The question is which strain along [010] under uniaxial stress gives TiWSi2 (Pmc2_1) a transverse strain of 0.20 %, to within 0.04 %, and it is answered by PBEsol calculations in VASP 6.6.1. Here the available settings are -1.5, -0.75, +0.75 and +1.5 %, and results exist for no others.

A first calculation at +0.75 % yields -0.21 %. As the value we have is too low, we use the fact that a crystal that is stretched in one direction usually shrinks across it to decide where to go next. This points to -0.75 %, for which the calculation gives 0.22 %. Since this lies within the tolerance of the target value, we stop here, having made two runs in total.